The task is to find, among 12 films with (110) faces that contain selenium, one with an electron affinity of 3.6 eV, give or take 0.1 eV. Candidates are calculated one by one with r2SCAN in VASP 6.6.1.

Previous calculations supply the band gap of all the candidates, gathered in the table below.

| candidate | crystal structure | film | band gap (eV) |
|---|---|---|---|
| Pb3TeSe2(110) | P2/m | 3.8 Å | 0.6 |
| InCuSe2(110) | I-42d | 8.1 Å | 0.9 |
| PbSe(110) | rock salt | 8.6 Å | 1.4 |
| Pb2SeS(110) | P4/mmm | 9.0 Å | 1.0 |
| TlCuSe2(110) | I-42d | 8.3 Å | 0.3 |
| Mg3Te2Se(110) | – | 12 Å, Se at the surface | 1.1 |
| GeSnSe2(110) | Cmc2_1 | 8.3 Å | 1.0 |
| BeSe(110) | zinc blende | 3.7 Å | 4.0 |
| PdAsSe(110) | P2_13 | 4.3 Å | 0.2 |
| CdSe(110) | – | 9 Å, Se at the surface | 1.8 |
| LiGaSe2(110) | I-42d | 10.4 Å | 2.8 |
| ZrSeS(110) | Imma | 10.7 Å | 0.9 |

Among films with (110) faces that contain selenium, a larger band gap has usually gone together with a smaller electron affinity. That pattern steers the search. Beginning with PbSe(110), we obtain an electron affinity of 3.4 eV. That is too low, so the next candidate should have a smaller band gap: Mg3Te2Se(110), with 1.1 eV. It gives 3.6 eV. This is the crystal being sought, so the search ends here.